There are 12 films that contain potassium to choose from. We want one whose ionisation energy is 4.299 eV, to within 0.200 eV. The ionisation energy is calculated for each candidate in turn, with GPAW 26.7.0 at the PBE level.

The table below shows the band gap for each candidate. These values come from earlier calculations.

| candidate | crystal structure | film | band gap (eV) |
|---|---|---|---|
| KIn2AgSe2(11-20) | P-3m1 | 4.1 Å | 0.9 |
| K2Ge2CS(11-20) | P3m1 | 7.0 Å | 0.4 |
| KTlI2(110) | P4/mmm | 15.3 Å | 2.5 |
| KClO4(001) | Pnma | 3.7 Å | 5.4 |
| K2BrCl(110) | P4/mmm | 13.1 Å | 4.6 |
| K2Sn2SbAs(11-20) | P3m1 | 8.7 Å | 0.7 |
| K3BrCl2(11-20) | P-6m2 | 6.7 Å | 4.0 |
| K2SiF6(110) | Fm-3m | 11.7 Å | 6.7 |
| K4BeAsP(11-20) | R3m | 14.2 Å | 0.4 |
| KAlF4(100) | I-4m2 | 11.0 Å | 6.2 |
| CsKBr2(11-20) | R-3m | 9.9 Å | 3.8 |
| Cs3RbK2Au6Se6(010) | – | 11 Å, K at the surface | 1.5 |

Among films that contain potassium, a larger band gap mostly goes with a higher ionisation energy. This comes from earlier results. It helps us pick the next candidate.

The search begins with K2BrCl(110), which gives 6.110 eV. Since the value is too high, we look for a smaller band gap. KTlI2(110) has 2.5 eV. It gives 5.263 eV. Too high. We move to a smaller band gap and try Cs3RbK2Au6Se6(010) (1.5 eV). The result is 4.101 eV. The result is close enough to the target. So this crystal is the one we wanted.